We search 11 films with (100) faces for one with an electron affinity of 4.75 eV to within 0.06 eV. Candidates are calculated one after another using PBE in GPAW. As a starting point, the table below gives the band gap of each candidate, taken from earlier calculations.

```
candidate       crystal structure             film  band gap (eV)
AlGa4Sb5(100)                Imm2            8.8 Å          0.647
HfSiSe(100)                P4/nmm            7.1 Å          0.230
PdSeS(100)                 Pca2_1            5.8 Å          0.736
AlGaInAs3(100)               Imm2            4.2 Å          1.430
K4NaCl5(100)                 C2/m            6.4 Å          3.017
ZnCd2S3(100)                I-4m2            4.1 Å          2.151
InBiO3(100)                  Pnma            9.1 Å          1.828
Al4InSb5(100)                Imm2            6.7 Å          0.183
Cs2Se3(100)                Cmc2_1           12.2 Å          0.903
HfO2(100)                  Pca2_1            5.3 Å          4.086
Si3Sn(100)                   Pmma  8.0 Å, H-capped          0.680
```

Among films with (100) faces, a larger band gap has mostly gone together with a smaller electron affinity in earlier results, and the choice of candidates is guided by this.

For HfSiSe(100), the first candidate, the electron affinity comes out as 4.67 eV.

The value falls short of the target, so we turn to a smaller band gap and calculate Al4InSb5(100) (0.183 eV), which yields 4.71 eV.

This crystal matches the target of 4.75 eV within the tolerance and is the one that was looked for.